**Adjusting pressure to reach a set mean nearest-neighbour distance for CoNi2B3 (C2/m)**

Objective: a mean nearest-neighbour distance of 1.941 Å ± 0.001 Å for CoNi2B3 (C2/m), reached by adjusting the pressure. Method: PET-OMat-S, run in UPET. Calculations are restricted to the settings 0, 1.5, 3 and 6 GPa.

The initial calculation is made at 0 GPa and returns 1.944 Å.

Status: the value is too high. It is known that pressure usually brings the atoms closer together. Setting 3 GPa lies on the side this indicates, and its result is 1.938 Å.

By a linear estimate the target lies at about 1.5 GPa. The nearest setting, 1.5 GPa, is run next and gives 1.941 Å.

That meets the target of 1.941 Å within the set tolerance, so no further runs are needed.